For Hf4Se5S3 (single layer), the share of Se replaced by Te is changed until the lattice parameter a comes to 3.804 Å, within 0.005 Å. Method: PBE. Program: VASP. Runs are available only at 0, 20, 60, 80 and 100 %.

Starting at 100 % gives 3.827 Å. The first run used the setting at the end of the range, and its value was too high. Only settings on one side remain. The next run uses 60 % and gives 3.770 Å.

The last two runs, joined by a straight line, point to about 84 %. The closest available setting is 80 %, which gives 3.806 Å. That is close enough to 3.804 Å. Search done after three runs.